This search looks for the pressure at which the maximum zone-centre phonon frequency without LO shift of HfSeS (P3m1) equals 306.2 cm⁻¹ within 0.4 cm⁻¹. Each run is a PBE+D3(BJ) calculation in VASP. Runs are possible at 0, 0.5, 1 and 2 GPa, and at no settings outside this list.

The run at 0 GPa comes first and gives 303.9 cm⁻¹. Run one was made at the extreme setting and fell short of the target. With the remaining settings all on one side, 0.5 GPa came next. Its result was 306.1 cm⁻¹. The search is complete after two runs, as the result falls within the tolerance.